Calculations with PBEsol in VASP are used to find the thickness of a film with (110) faces that gives In2PN (Pmc2_1) a minimum direct gap of 0.41 eV, with a tolerance of 0.03 eV. Runs are available at 6.6, 10, 13.3 and 16.6 Å and at no intermediate or further settings.

The run at 6.6 Å is the first and gives 1.03 eV.
With the first run at the edge of the range giving too high a value, the search could only move in one direction. 10 Å was therefore used next and gave 0.72 eV.
The last step did not go far enough, although the direction was correct. The run at 13.3 Å gives 0.55 eV.
The change was in the right direction but too small. Going further, to 16.6 Å, gives 0.43 eV.
Since this is close enough to 0.41 eV, the search is complete.